Picking, from crystals of three elements, a crystal with a chosen minimum direct gap

Problem: which of 11 crystals of three elements has a minimum direct gap of 2.375 eV, within 0.200 eV? The minimum direct gap is calculated for one candidate at a time with HSE06@PBE in GPAW. Before these calculations, all structures were relaxed with a different method, PBE. The candidates, with their known mean atomic mass, are:

| candidate | mean atomic mass (u) |
|---|---|
| Na2CO3 (C2/m) | 17.7 |
| Si3GeO8 (Fmm2) | 23.7 |
| YAlO3 (P6_3/mmc) | 32.8 |
| Ge3SnO8 (C2/m) | 38.7 |
| Pb8Te7Se (C2/m) | 164.4 |
| SnPbO3 (R32) | 74.8 |
| AlGa5P6 (Pm) | 46.8 |
| NbPO5 (P4/nmm) | 29.1 |
| Mg3Se2S (P-6m2) | 43.8 |
| YPO4 (I4_1/amd) | 30.6 |
| Al6PN5 (Cm) | 21.9 |

Since earlier results for crystals of three elements show that a higher mean atomic mass mostly comes with a smaller minimum direct gap, the mean atomic mass serves as a guide.

We begin with YPO4 and obtain 7.856 eV.

To bring the result down, the search picks a crystal with a higher mean atomic mass: Pb8Te7Se (164.4 u). It gives 1.074 eV.

Too low, then. Next is SnPbO3, whose mean atomic mass of 74.8 u is lower, and it yields 2.562 eV.

Since this crystal meets the target, the search is complete after three runs.